# Matching a desired surface energy within films with (11-20) faces

We search 10 films with (11-20) faces for a surface energy of 0.728 J/m² within 0.050 J/m². The surface energy of each candidate is calculated separately with PBE in VASP.

For each candidate, the mean nearest-neighbour distance has been calculated before. These values are summarised in the table that follows.

```
candidate,crystal structure,film,mean nearest-neighbour distance (Å)
KScTeS(11-20),R3m,4.1 Å,2.73
Mg4TeSe3(11-20),R3m,6.5 Å,2.57
CoNiAs2(11-20),P-3m1,5.4 Å,2.30
SrCd2Sb2(11-20),P-3m1,7.2 Å,2.97
KSbO3(11-20),R-3,11.0 Å,2.12
TiMnSb2(11-20),P-3m1,4.0 Å,2.71
Mg2PCl(11-20),P3m1,9.9 Å,2.49
CdTe(11-20),wurtzite,11.6 Å,2.82
Al3NiCu(11-20),P3m1,8.2 Å,2.43
TiMoN2(11-20),P-6m2,8.7 Å,2.06
```

Earlier results are available for films with (11-20) faces. They show that the surface energy mostly falls as the mean nearest-neighbour distance rises, so a larger mean nearest-neighbour distance points to a lower surface energy. This guides the selection. The first calculation, for TiMoN2(11-20), gives 1.960 J/m². Since the value is too high, TiMnSb2(11-20) is taken next for its larger mean nearest-neighbour distance of 2.71 Å. The result is 0.719 J/m². This crystal is the one that was sought. Its value matches the target of 0.728 J/m² within the tolerance.